**Finding the biaxial strain in the (0001) plane at which Al4Se3S (P3m1) reaches a target band gap**

At which biaxial strain in the (0001) plane does the band gap of Al4Se3S (P3m1) reach 1.05 eV, within 0.01 eV? We answer this with PBE+D3(BJ) calculations in VASP. We can only run the calculation at -1.5, 0, +1.5 and +3 %. No other settings are available.

Our first calculation is at 0 %. It yields 1.24 eV.

This lies above the target. A second run at −1.5 % shows the direction. It gives 1.34 eV.

The linear estimate from the last two runs is about +2.8 %. The closest setting we can use is +3 %. There the result is 1.05 eV.

The result lies within the tolerance of the target value. We stop.

The table below lists all runs in the order they were made.

```json
[
  {"strain (%)": 0, "band gap (eV)": 1.24},
  {"strain (%)": -1.5, "band gap (eV)": 1.34},
  {"strain (%)": 3, "band gap (eV)": 1.05}
]
```